### Search over thickness of a film with (11-20) faces for the minimum direct gap of ZnAlPS (R3m)

ZnAlPS (R3m), minimum direct gap. Want 2.25 eV, within 0.05 eV. Will scan thickness of a film with (11-20) faces. HISS calculations in the unnamed plane-wave code. Note on geometry. Relaxed earlier with HSE06, a different method. We can compute at 5.7, 9.6, 13.4 and 17.2 Å and at no other settings.

First calculation at 9.6 Å gives 3.08 eV.
Over the target. A second setting is needed, 13.4 Å. Result is 3.14 eV.
Last step made it worse. Reversed to 5.7 Å. Value: 2.23 eV.
The result is within the tolerance. The search is finished after three runs.